**Finding the pressure that gives WC (WC type) a chosen c-axis phonon-limited resistivity at 300 K**

At what pressure does WC (WC type) reach a c-axis phonon-limited resistivity at 300 K of 11.56 μΩ cm, to within 0.06 μΩ cm? Calculations with r2SCAN in the unnamed plane-wave code answer this. We can run calculations at 0, 2.5, 5 and 7.5 GPa and at no other settings.

A first calculation at 0 GPa yields 12.65 μΩ cm. The first run used the setting at one end of the range, and its value came out too high. That leaves only the settings on one side, so 5 GPa is tried next. It gives 11.86 μΩ cm. A linear estimate from the last two runs gives about 6.9 GPa. The nearest setting we can use is 7.5 GPa, and it yields 11.53 μΩ cm. That is within the tolerance, and the search is complete.